It is to be determined at which biaxial strain in the (111) plane the Fermi velocity of AlNi (CsCl type) reaches 7.506 ×10⁵ m/s, within 0.009 ×10⁵ m/s. This is answered by calculations with LDA in GPAW 26.7.0. Runs are possible at the following settings only: -1.6, -0.8, 0, +0.8 and +1.6 %.

Starting at 0 %, the first result is 7.630 ×10⁵ m/s.

As the value exceeds the target and the direction of change is not yet known, a further run at +0.8 % is carried out. It yields 7.573 ×10⁵ m/s.

A straight line through the last two runs reaches the target at about +1.74 %. The nearest available setting, +1.6 %, is used next and gives 7.511 ×10⁵ m/s.

The target is thereby met within the tolerance, so no further runs are made.

A complete record of the runs is given in the following table, ordered as they were performed.

```
strain (%)  mean Fermi velocity (×10⁵ m/s)
0                                    7.630
0.8                                  7.573
1.6                                  7.511
```